Finding a crystal with a chosen bulk modulus among crystals of space group I-42m

Calculations with PET-OMat-S in UPET 0.3.1 are used to find which of 12 crystals of space group I-42m reaches a bulk modulus of 171.07 GPa, within 4.00 GPa. We go through the candidates one by one. Earlier calculations provide a useful starting point. The table lists the mean nearest-neighbour distance of every candidate.

```
candidate   mean nearest-neighbour distance (Å)
MgAl2Se4                                  2.456
Al2Ga2P3N                                 2.140
Be3CoO4                                   1.709
TiCoCu2Se4                                2.416
MgCd2HgS4                                 2.511
In4SbAsP2                                 2.644
TaCu3Se4                                  2.435
Li3BiO4                                   2.002
Rb3SbSe4                                  2.861
CaCu2GeSe4                                2.483
Zn2InCuS4                                 2.354
AlFe6AsN2                                 2.012
```

In earlier results for crystals of space group I-42m, crystals with a larger mean nearest-neighbour distance mostly show a lower bulk modulus. The choice of candidate follows this trend. First in line is Rb3SbSe4. The calculated bulk modulus is 11.90 GPa. That is too low, so next we pick a crystal with a smaller mean nearest-neighbour distance: Be3CoO4, at 1.709 Å. It gives 173.40 GPa. This crystal meets the target of 171.07 GPa. The search took two runs.